## Formation energy screening across crystals that contain barium

Target: formation energy equal to -1.4285 eV/atom within 0.0900 eV/atom, among 9 crystals that contain barium. Method PBE, code VASP, one candidate per run. Each candidate already has a calculated volume per atom from earlier work. These are the values:

| candidate | volume per atom (Å³) |
|---|---|
| Ba3SrSb2 (Immm) | 43.117 |
| Ba3La2Bi3 (P-4m2) | 41.712 |
| Ba2LiAgF6 (Fm-3m) | 15.428 |
| BaSnSO2 (P4mm) | 20.660 |
| BaCdSO (R3m) | 22.587 |
| BaPbSO (R3m) | 25.062 |
| BaBPF10 (P-62m) | 15.528 |
| Ba2LaTaO6 (Amm2) | 18.409 |
| Ba3Sr2Bi3 (P-4m2) | 43.839 |

Previous results for crystals that contain barium say that a larger volume per atom mostly means a higher formation energy, at least within this group. The search relies on that.

First candidate: Ba3La2Bi3, with a formation energy of -0.5868 eV/atom. That is above target. Next is BaPbSO, with a smaller volume per atom of 25.062 Å³. Result: -1.4881 eV/atom. This crystal meets the target within the tolerance. Total: two runs.